Searching among crystals that contain niobium for a given formation energy

Our task is to find, among 9 crystals that contain niobium, a crystal whose formation energy is -0.6960 eV/atom, within 0.0200 eV/atom. Each candidate is calculated in turn with r2SCAN+D3(BJ), using VASP.

Earlier calculations give the following values of volume per atom for the candidates.

```
candidate          volume per atom (Å³)
NbW3Se8 (Imm2)                   20.845
Hf2TaNbTe8 (C2/m)                28.430
TiNbS4 (P-3m1)                   19.071
Ta3NbS8 (Imm2)                   19.224
NbW3Se4S4 (Cm)                   19.553
NbW3S8 (Cm)                      18.079
NbMoSe4 (P-3m1)                  21.260
NbW3S8 (Imm2)                    18.217
NbWMo2Se8 (Pmm2)                 20.785
```

A useful guide comes from earlier results for crystals that contain niobium. Those with a larger volume per atom mostly have a higher formation energy, so we pick candidates with this in mind.

First we calculate TiNbS4 and find -1.4119 eV/atom.

Since we are below the target, we choose a crystal with a larger volume per atom. Hf2TaNbTe8, at 28.430 Å³, gives -0.6872 eV/atom.

The search is finished, since this crystal comes close enough to -0.6960 eV/atom. It took two runs.